# Finding a crystal with a chosen mean nearest-neighbour distance among crystals that contain carbon

Among 9 crystals that contain carbon, we search for one with a mean nearest-neighbour distance of 2.297 Å within 0.020 Å, calculating each candidate separately with r2SCAN in VASP. Below, the table lists the mean atomic mass of each candidate, which is already known.

| candidate | structure | mean atomic mass (u) |
|---|---|---|
| Ta2NbVC4 | P4/mmm | 69.2 |
| HfSi3C4 | P3m1 | 38.8 |
| TiSi2C3 | P3m1 | 23.3 |
| Zr2CN | C2/m | 52.1 |
| ZrHf2TiC2N2 | P3m1 | 68.5 |
| TaVC2 | P-6 | 64.0 |
| ZrC | P6_3mc | 51.6 |
| ZrHf4C5 | I4/mmm | 86.5 |
| TaSi2Ge2C | Cm | 65.7 |

Among crystals that contain carbon, a higher mean atomic mass has mostly come with a larger mean nearest-neighbour distance in earlier results. The search used this to decide which candidate to try.

The first candidate is Ta2NbVC4, and its mean nearest-neighbour distance comes out as 2.205 Å. The value lies below the target. The next candidate, ZrHf4C5, has a higher mean atomic mass of 86.5 u and gives 2.312 Å. This is within the tolerance, and the search ended after two runs with this crystal.